Out of 9 crystals that contain silicon, which one has a band gap of 1.4 eV (within 0.2 eV)? To find out, we calculated the band gap for the candidates one after the other, using r2SCAN+D3(BJ) in the unnamed plane-wave code. Earlier calculations give us the formation energy of each candidate, listed in the following table.

\begin{tabular}{lr}
\hline
candidate & formation energy (eV/atom) \\
\hline
Sc2Si2O7 (P2\_1/m) & -3.42 \\
WSiO5 (I4mm) & -2.34 \\
Sr2SiGeN4 (I-4) & -1.09 \\
ZrSiO4 (I4\_1/amd) & -3.46 \\
Mg2SiGeN4 (I-4) & -1.08 \\
ZnSiN2 (P3m1) & -0.67 \\
MgHfSi2O7 (C2) & -3.28 \\
SiGeS4 (Pccm) & -0.63 \\
SiGeS4 (I4\_1/a) & -0.62 \\
\hline
\end{tabular}

Previous results for crystals that contain silicon suggest that the formation energy and the band gap tend to move in opposite directions: a higher formation energy mostly means a smaller band gap. We let this guide our choice.

First we calculated Sc2Si2O7: 5.2 eV. The value is above the target, so we picked SiGeS4 (I4_1/a), which has a higher formation energy (−0.62 eV/atom). Its result is 1.5 eV. This matches 1.4 eV within the tolerance, so the search is over.